This search goes through 15 crystals of space group I-43m looking for a band gap of 0.91 eV within 0.10 eV. The band gap of each candidate comes from a separate PBEsol calculation in Quantum ESPRESSO 7.5.

Here is the volume per atom for each candidate, as found in earlier calculations.

\begin{tabular}{lr}
\hline
candidate & volume per atom (Å³) \\
\hline
Na3SbS4 & 22.518 \\
Na3TaS4 & 22.222 \\
Na3AsS4 & 21.435 \\
Na3SbTe4 & 30.698 \\
VTl3Se4 & 27.963 \\
Na3AsSe4 & 24.283 \\
Na3NbS4 & 22.106 \\
Na3SbO3 & 15.341 \\
Li3SbS4 & 19.127 \\
Na3SbSe4 & 25.449 \\
Na3PS4 & 20.829 \\
NbTl3Se4 & 29.512 \\
Ca4Al6O13 & 14.780 \\
K3SbS4 & 27.852 \\
Na3PSe4 & 23.751 \\
\hline
\end{tabular}

In earlier results for crystals of space group I-43m, the band gap was mostly smaller where the volume per atom was larger. We use that to pick the next candidate. For Na3SbO3, the first candidate, we get 3.04 eV. The result is above the target. Next is Na3SbSe4, whose volume per atom is larger at 25.449 Å³, and it comes out at 0.86 eV. The result lies within the tolerance, which makes this crystal the answer.